**Tuning the density of SrTi2SnSe6 (P4/mmm) by pressure**

Target: density of 5.469 g/cm³ for SrTi2SnSe6 (P4/mmm), within 0.020 g/cm³. Setting to vary: pressure. Calculations with PBE in VASP. The available settings are 0, 1.5, 3, 4.5 and 6 GPa. Nothing in between can be run.

Started at 0 GPa. Result: 5.131 g/cm³. 3 GPa is next, because pressure raises the density and the value so far is too low. It gives 5.359 g/cm³. A line through the last two points hits the target near 4.4 GPa. Closest option is 4.5 GPa. Got 5.463 g/cm³. 5.463 g/cm³ at 4.5 GPa. Close enough to 5.469 g/cm³. Search finished after three runs.